This search looks for the share of Mg replaced by Ca at which the density of MgSe (zinc blende) equals 3.001 g/cm³, with a tolerance of 0.020 g/cm³. The calculations are done with PBEsol in VASP 6.6.1. Results can be obtained at 0, 16.7, 66.7, 83.3 and 100 %, but not at intermediate settings.

The first run, at 83.3 %, gives 2.933 g/cm³. A second point is needed, as the first is too low and says nothing about the trend. At 100 % the value is 2.867 g/cm³. The last two runs, joined by a straight line, meet the target near 66 %. Of the available settings, 66.7 % is closest. It gives 3.006 g/cm³. This is within the tolerance, and the search ends.